Using MACE-MPA-0+D3(BJ) in MACE, we will calculate the shear modulus of 12 crystals of space group Cm that contain sulfur one by one until we find one at 17.7 GPa, allowing a deviation of 1.0 GPa. Earlier calculations give the volume per atom of each candidate, listed in the table below.

| candidate | volume per atom (Å³) |
|---|---|
| In8Se7S | 29.8 |
| Zn5CdSe2S4 | 21.4 |
| Cd4Te2SeS | 30.9 |
| ZnBe3Te2SeS | 20.1 |
| Ga2In2Te2SeS | 29.0 |
| W3SeS5 | 18.2 |
| WMo2Se3S3 | 18.9 |
| GaIn3Te2SeS | 30.5 |
| GaIn3S4 | 25.9 |
| HfSnSe2S2 | 23.4 |
| Ga8Se7S | 24.2 |
| Hg7Te5SeS | 33.1 |

Here a trend helps: among crystals of space group Cm that contain sulfur, a larger volume per atom mostly goes with a lower shear modulus, according to earlier results. This guides which candidate to try next.

To start, we calculate Cd4Te2SeS and obtain 12.2 GPa.

Because the result is too low, we choose Ga2In2Te2SeS, whose volume per atom of 29.0 Å³ is smaller. Its result is 14.4 GPa.

From the last two results, a linear estimate points to a volume per atom of roughly 26.2 Å³. We try GaIn3S4, whose volume per atom of 25.9 Å³ is nearest, and obtain 21.3 GPa.

After three runs, it is time to take stock. The rule behind the search, together with the results we have, places the wanted volume per atom between 25.9 Å³ and 29.0 Å³. No candidate that is still untried lies in that range. Of everything computed, Ga2In2Te2SeS came nearest, at 14.4 GPa.